Task: among 8 crystals that contain aluminium, find one with a minimum direct gap of 4.60 eV, within 0.20 eV. Each candidate is calculated in turn with SCAN in VASP. The mean nearest-neighbour distance of every candidate is known from earlier calculations. Here they are.

```
candidate   structure  mean nearest-neighbour distance (Å)
AlIn2Sb3        I-4m2                               2.7532
Al3BN4             Cm                               1.7293
La2YAlO6         P3m1                               2.1890
AlInSbAs         P3m1                               2.5601
La2AlBiO6       P-6m2                               2.1425
La2YAlO6        P-6m2                               2.1074
AlGa2In3N6       P31m                               1.9654
Al3GaInP5         R3m                               2.3775
```

We choose by mean nearest-neighbour distance. For crystals that contain aluminium, a larger mean nearest-neighbour distance has mostly gone with a smaller minimum direct gap.

La2YAlO6 (P3m1) is calculated first. Its minimum direct gap is 3.38 eV. Too low. Next is AlGa2In3N6, whose mean nearest-neighbour distance is smaller (1.9654 Å). The result is 0.90 eV. AlGa2In3N6 went the wrong way, against the rule of thumb. The mean nearest-neighbour distance alone does not decide the result. We continue. We are below the target and therefore move to a smaller mean nearest-neighbour distance. For Al3BN4, at 1.7293 Å, we find 4.53 eV. So this is the crystal we wanted. It meets 4.60 eV.